### Search for a chosen mean nearest-neighbour distance among crystals of space group I-4m2

Which of 12 crystals of space group I-4m2 has a mean nearest-neighbour distance of 2.221 Å, within 0.030 Å? The mean nearest-neighbour distance is calculated for one candidate at a time, with PBEsol in the unnamed code.

The table lists the candidates with their known mean atomic mass.

```
candidate   mean atomic mass (u)
Zr2HfTiN4                     58
KMnIrAs2                      87
Al3BiAs2                      73
WMoC                          97
In2CuBiSe2                   110
Si2GeSnC2                     45
ScGeSe2I                      80
SrZnAu5                      163
GaGeSbTe4                    111
CuAg2Sn                       99
SrCuPdGe2                     81
CsRbCuBr4                     86
```

The search was guided by earlier results for crystals of space group I-4m2. In these, the mean nearest-neighbour distance is mostly larger where the mean atomic mass is higher. The search begins with SrCuPdGe2, which gives 2.649 Å. This is too high. A crystal with a lower mean atomic mass is next. This is Si2GeSnC2, with a mean atomic mass of 45 u. It gives 2.072 Å. From the last two results, a linear estimate gives a mean atomic mass of about 54 u. The next candidate is Zr2HfTiN4, with 58 u. It gives 2.204 Å. This is the crystal that was looked for. No further crystals were checked.